**Screening crystals of space group P3m1 for a given density**

The question is which of 14 crystals of space group P3m1 has a density within 0.300 g/cm³ of 7.604 g/cm³. MACE-MPA-0 calculations in MACE 0.3.16 are done for one candidate at a time.

Each candidate is listed below with its known mean atomic mass.

| candidate | mean atomic mass (u) |
|---|---|
| Ir3Ru7 | 128.42 |
| NbV5C3N3 | 35.47 |
| CrCoTeSe | 79.38 |
| AlBAs2 | 46.91 |
| InAgAu3 | 162.72 |
| TiMnAsP | 52.18 |
| TiHgCO | 69.12 |
| MgSnPbTe3 | 122.17 |
| ZrTa5Ge3C3 | 104.16 |
| Cr2AlWN4 | 46.36 |
| CoNi2Pd | 70.68 |
| SrSnCO | 58.59 |
| Al2InBN4 | 29.45 |
| NbCrCN | 42.73 |

The choice was guided by earlier results for crystals of space group P3m1, in which a higher mean atomic mass mostly comes with a higher density.

The first candidate is ZrTa5Ge3C3, with a density of 9.918 g/cm³. Because the result is too high, CoNi2Pd is calculated next, as its mean atomic mass of 70.68 u is lower. It gives 9.583 g/cm³. The value exceeds the target. Next is Cr2AlWN4, whose mean atomic mass is lower, at 46.36 u. The result is 8.645 g/cm³. Since the value is too high, the next candidate should have a lower mean atomic mass. NbV5C3N3 (35.47 u) is chosen and gives 6.367 g/cm³. A straight line through the last two results puts the target at a mean atomic mass of about 41.38 u. Of the candidates left, NbCrCN comes nearest, with 42.73 u, and it gives 7.315 g/cm³. With this result the search is complete: this crystal is the one required.